The goal is to find the biaxial strain in the (001) plane that gives In2Cu2SeS3 (C2) a volume per atom of 21.88 Å³, within 0.02 Å³. Calculations with PBE+D3 in GPAW 26.7.0 are used for this. We were limited to runs at -1.5, -1, -0.5 and 0 %.

The first run, at 0 %, gives 21.93 Å³.
So far the result is too high. Since stretching a crystal usually gives it more volume, the next setting should be −0.5 %. The run with −0.5 % gives 21.84 Å³.
The target of 21.88 Å³ cannot be met with the available settings. It lies between the results of the neighbours −0.5 % and 0 %. Both results are outside the tolerance. The nearest is −0.5 %, at 21.84 Å³. The target would be reached at about −0.28 % on a straight line between them.